This page records a search among 8 crystals that contain indium for an effective electron mass of 0.41 mₑ (tolerance 0.01 mₑ). Each candidate was calculated individually with PBE+D3 as implemented in Quantum ESPRESSO 7.5. The crystal structures used here had previously been relaxed with PBEsol.

Values of the band gap from earlier calculations are available for all candidates and are shown in the table.

```
candidate	band gap (eV)
Al3In4As4P3 (R3m)	0.50
InAlN2 (Cm)	1.14
RbInH4 (I-4m2)	3.40
Al2GaIn2N5 (R3m)	0.76
AlInP2 (R3m)	1.39
AlInO3 (R32)	2.59
AlInO3 (R3m)	2.26
Al2GaInO6 (R3)	3.26
```

Earlier results for crystals that contain indium show that those with a larger band gap mostly have a larger effective electron mass. This tendency guides the choice of the next candidate.

The first candidate is AlInP2, whose effective electron mass comes out as 0.33 mₑ. The next candidate is AlInO3 (R3m), selected for its larger band gap of 2.26 eV, since the previous value was too low. Its result is 0.27 mₑ. With AlInO3 (R3m), the result departed from the target despite the rule of thumb. Other factors besides the band gap evidently play a part, and the search goes on. To raise the result, a candidate with a larger band gap is needed. RbInH4, at 3.40 eV, gives 0.41 mₑ. This is the crystal that was looked for, and the search concludes after three runs.